This record addresses the following question: at which strain along [11-20] under uniaxial stress does the volume per atom of Si3Ge7 (R3m) reach 21.54 Å³, within 0.02 Å³? The answer is determined by calculations with Tersoff in LAMMPS 22 Jul 2025. Results exist for the settings -3, -2, -1 and 0 % only. Intermediate settings were not computed.

Starting at 0 %, the value obtained is 21.80 Å³. As stretching a crystal usually gives it more volume, and the value obtained so far was too high, the search continued with -1 %. The result was 21.67 Å³.

On a straight line through the last two results, the target lies at approximately -2.0 %. At -2 %, the closest available setting, the value is 21.55 Å³. The result is close enough to 21.54 Å³, so no further runs are needed. The search took three runs.